There are 12 films that contain gallium to choose from. We want one whose surface energy is 0.512 J/m², within 0.060 J/m², and we calculate one candidate at a time with PBE in VASP.

Before we begin, it helps to see what is known. Earlier calculations give the following mean nearest-neighbour distances for the candidates.

```
candidate	crystal structure	film	mean nearest-neighbour distance (Å)
Ga2InN3(010)	Cm	5.0 Å	1.9374
Al3Ga2As3P2(100)	Imm2	6.0 Å	2.3997
AlGa2As2P(11-20)	P3m1	6.0 Å	2.4171
ScAl2Ga3N6(10-10)	P31m	9.8 Å	1.8913
Ga5AsP4(100)	Imm2	5.9 Å	2.3738
AlGaCoRu(110)	P4mm	4.2 Å	2.4651
GaBi(110)	zinc blende	9.1 Å	2.7791
GaInAsN(11-20)	R3m	7.6 Å	2.1051
NbGaO4(100)	Cmmm	6.5 Å	1.8557
GaIn2As2P(100)	Imm2	8.4 Å	2.4803
Al5GaSb6(010)	Cm	6.6 Å	2.6918
AlGa3AsP3(010)	Cm	5.9 Å	2.3746
```

We can make use of earlier results for films that contain gallium. In those, the mean nearest-neighbour distance and the surface energy mostly move in opposite directions, so a larger mean nearest-neighbour distance points to a lower surface energy.

The first candidate is AlGa2As2P(11-20), which gives 0.693 J/m². That is too high, so next we pick a crystal with a larger mean nearest-neighbour distance: GaIn2As2P(100), at 2.4803 Å. It gives 0.470 J/m². This crystal meets the target of 0.512 J/m². The search took two runs.